**The Debye temperature of crystals of space group P3m1 that contain phosphorus and the search for a target value**

The question is which of 9 crystals of space group P3m1 that contain phosphorus reaches a Debye temperature of 403.82 K, with a tolerance of 7.00 K. GFN1-xTB calculations in tblite 0.8.0 test one candidate at a time. The known mean atomic masses of the candidates are listed below.

```
candidate   mean atomic mass (u)
GaIn2P3                       65
AlB3AsP3                      28
In6AsP5                       77
In3AsP2                       80
GaInP2                        62
AlGa2P3                       43
Al3AsP2                       36
Al3Ga3As5P                    58
Ga3AsP2                       58
```

Among crystals of space group P3m1 that contain phosphorus, a higher mean atomic mass mostly goes with a lower Debye temperature, according to earlier results. The choice of candidate follows this. The first calculation, for Al3AsP2, gives 418.82 K. That is too high, so a crystal with a higher mean atomic mass comes next: Al3Ga3As5P, with 58 u. It gives 310.10 K. A straight line through the last two results puts the target at a mean atomic mass of about 39 u. Of those left, AlGa2P3 comes nearest (43 u), and it gives 401.97 K. It is therefore the crystal that was sought, and no further candidates need checking.